My aim was a crystal with a band gap of 1.8 eV, within 0.1 eV, chosen from 12 crystals of space group P3m1. I calculated each candidate's band gap in turn with LDA in CP2K 2026.2. I used crystal structures that had already been relaxed with r2SCAN. Each candidate's mean atomic mass was available before the search:

\begin{tabular}{lr}
\hline
candidate & mean atomic mass (u) \\
\hline
MgCd2O3 & 49.52 \\
Si3GeC4 & 25.62 \\
ScAl2InN4 & 33.72 \\
Zn3Hg3TeS5 & 90.48 \\
Hg4TeSeS2 & 134.13 \\
ZrMoN2 & 53.80 \\
VSiC2 & 25.76 \\
ScAl5N6 & 21.99 \\
Si5Ge6Sn & 57.91 \\
MgZn5O6 & 37.27 \\
Al5InP6 & 36.30 \\
Zn8SO7 & 41.69 \\
\hline
\end{tabular}

Among crystals of space group P3m1, earlier results suggest that a higher mean atomic mass mostly goes with a smaller band gap. That gave me a way to choose. The first candidate is MgZn5O6, and its band gap comes out as 0.9 eV. The result is below the target, so I picked ScAl5N6, whose mean atomic mass is lower at 21.99 u. It gives 2.9 eV. By a straight line through the last two points, the target should lie at a mean atomic mass near 30.39 u. I chose ScAl2InN4 (33.72 u) and got 1.8 eV. That value is what I was looking for, so the search ends with this crystal.